This record addresses the following question: which of 9 films that contain indium has an ionisation energy of 7.377 eV, within 0.050 eV? The ionisation energy is calculated for one candidate at a time with PBE+D3(BJ) in CP2K 2026.2. Before the present calculations, each structure was relaxed with PBEsol.

Values of band gap from earlier calculations are available for all candidates and are shown here.

```
candidate           crystal structure    film  band gap (eV)
In5SbAs3P(11-20)                  R3m   8.7 Å            0.9
In2SbAs(11-20)                   P3m1   6.7 Å            0.7
In2AsN(11-20)                    P3m1   5.8 Å            0.4
AlGa3In2N6(10-10)                P31m   9.9 Å            1.3
Al2In3Sb4As(11-20)                R3m   6.7 Å            0.2
AlGaInP3(010)                    Imm2   5.9 Å            0.4
Ga2InAs2P(11-20)                 P3m1   6.1 Å            0.4
Al2GaInO6(10-10)                P-3m1  11.0 Å            1.7
In2Si2O7(110)                    C2/m  10.4 Å            2.2
```

The choice of candidate is guided by earlier results for films that contain indium: where the band gap is larger, the ionisation energy is mostly higher as well.

Calculated first, AlGa3In2N6(10-10) has an ionisation energy of 5.410 eV. Too low, so the search moves to a larger band gap. In2Si2O7(110), with 2.2 eV, gives 7.398 eV. This crystal is the one that was sought, and the search ends here.